## Target band gap among crystals that contain aluminium

This record asks which of 13 crystals that contain aluminium has a band gap of 1.35 eV, to within 0.10 eV. The band gap is calculated for one candidate at a time with AM05 in SIESTA 5.4.2.

The candidates and their previously known mean atomic mass are listed here.

```
candidate  structure  mean atomic mass (u)
Al4InN5         R-3m                 29.28
AlInP2         P-4m2                 50.94
AlGa3O6           Cm                 33.21
ScAlIn2O6      P-6m2                 39.76
AlInAs2        P-4m2                 72.91
Ga3AlN4         P3m1                 36.52
AlMo3          Fm-3m                 78.71
AlNi          P4/mmm                 42.84
Al2SnPbO6     P4/mmm                 47.59
Al2Cu3Ag3       Pmm2                 71.03
LuAl2InO6         R3                 43.97
AlRh       CsCl type                 64.95
Al3As2P         P3m1                 43.63
```

Earlier results for crystals that contain aluminium show that those with a higher mean atomic mass mostly have a smaller band gap, and this guided the choice of candidates.

1. The search begins with AlInAs2, whose band gap comes out at 0.76 eV.
2. The value is below the target, so AlRh is chosen for its lower mean atomic mass of 64.95 u. Its result is 0.00 eV.
3. The rule of thumb fails for AlRh: its result is further from the target than before. Mean atomic mass therefore cannot be the only factor, and the search continues. As the result falls short of the target, the next candidate has a lower mean atomic mass. LuAl2InO6 (43.97 u) yields 2.68 eV.
4. Taking the last two results as points on a straight line places the target at a mean atomic mass near 54.38 u. With 50.94 u, AlInP2 is the nearest remaining candidate. It gives 1.42 eV.

As this is close enough to the target of 1.35 eV, no further crystals were examined.